## Target mean nearest-neighbour distance for Sc2Al (P6_3/mmc): search over biaxial strain in the (10-10) plane

For Sc2Al (P6_3/mmc), we look for the biaxial strain in the (10-10) plane at which the mean nearest-neighbour distance equals 2.9140 Å to within 0.0008 Å. Each run uses r2SCAN in VASP. We can run the calculation at -0.5, 0, +0.5 and +1 %, but not at any other setting.

At 0 %, the first result is 2.9107 Å. The value so far is too low. Since stretching a crystal usually moves its atoms apart, the next run moves to +0.5 %. It gives 2.9145 Å. The result is close enough to 2.9140 Å, and no further runs are needed. Between the calculated points, 2.9140 Å itself would fall at roughly +0.434 %.